## Search among crystals that contain strontium for a specified formation energy

Which of 11 crystals that contain strontium has a formation energy of -0.43 eV/atom, to within 0.10 eV/atom? Candidates are calculated one after another with PBEsol in VASP 6.6.1.

The following table lists the volume per atom of the candidates, taken from previous calculations.

| candidate | structure | volume per atom (Å³) |
|---|---|---|
| Sr2MgWS6 | I4/m | 21.379 |
| BaSrNb2O6 | P4/mmm | 13.284 |
| SrCaGa8 | Cmmm | 20.082 |
| Sr2HfFeO6 | P4/mmm | 12.167 |
| SrYPd4C4 | F222 | 14.296 |
| SrSe2C2N2 | C2/c | 20.128 |
| SrNi2As2 | I4/mmm | 17.197 |
| SrCaW2O8 | I-4 | 13.676 |
| Sr2NbGaO6 | Fm-3m | 12.222 |
| Sr2CaS3 | P-3m1 | 25.234 |
| SrTiI2 | P-3m1 | 27.530 |

Previous results for crystals that contain strontium suggest that the formation energy is mostly higher when the volume per atom is larger, and the candidates are chosen accordingly.

SrSe2C2N2 is taken as the starting candidate, and its formation energy is found to be -0.30 eV/atom. Too high, so SrCaGa8 is tried next, with a smaller volume per atom of 20.082 Å³. Its result is -0.42 eV/atom. This is close enough to the target of -0.43 eV/atom, and the search concludes with this crystal after two runs.